The question was at which strain along [100] under uniaxial stress the volume per atom of Ba2ZrTiO6 (P4/mmm) reached 13.496 Å³, within 0.010 Å³. We answered it with PET-OMAD-S calculations in UPET. The answer had to come from runs at -2, -1, 0, +1 and +2 %. Those were the only settings allowed.

At 0 %, the first run gave 13.571 Å³. We had a value that was too high. The physics was clear: stretching a crystal usually gives it more volume. So -1 % came next. Its result was 13.501 Å³. The target was 13.496 Å³, and this result fell within the tolerance. The search ended.